Crystals with the fluorite structure that contain oxygen: finding a crystal by its density

Which of these 13 crystals with the fluorite structure that contain oxygen reaches a density of 6.439 g/cm³? A miss of up to 0.300 g/cm³ is allowed. We compute the density of one candidate after another, using LDA in GPAW. The mean atomic mass is already known for every candidate. It is listed below.

```
candidate  mean atomic mass (u)
HfO2                       70.2
NbO2                       41.6
CO2                        14.7
IrO2                       74.7
VO2                        27.6
ZrO2                       41.1
TiO2                       26.6
SnO2                       50.2
CeO2                       57.4
GeO2                       34.9
AuO2                       76.3
RhO2                       45.0
SiO2                       20.0
```

Among crystals with the fluorite structure that contain oxygen, a higher mean atomic mass mostly goes with a higher density. We use this to choose the next candidate.

We begin with SiO2. It gives 4.310 g/cm³. Too low. The next candidate should have a higher mean atomic mass. We take GeO2 (34.9 u), which gives 6.574 g/cm³. That matches 6.439 g/cm³. The search ends after two runs.